Using CP2K with LDA, we looked for the thickness of a film with (101) faces at which TiSb2 (I4/mcm) attains a density of states near the Fermi level of 0.689 states/eV per atom, accepting results within 0.004 states/eV per atom. Structural relaxation was carried out separately, with r2SCAN, ahead of these calculations. Runs are available at 4.3, 6.5, 8.7 and 10.8 Å and at no other settings.

At 10.8 Å, the starting point, the result is 0.676 states/eV per atom.

Because the first run was already at a limit of the range and came out too low, the remaining choices all fall on one side. 8.7 Å was next in line and produced 0.687 states/eV per atom.

That result lies within the tolerance, and no further runs were needed. The search took two runs in total.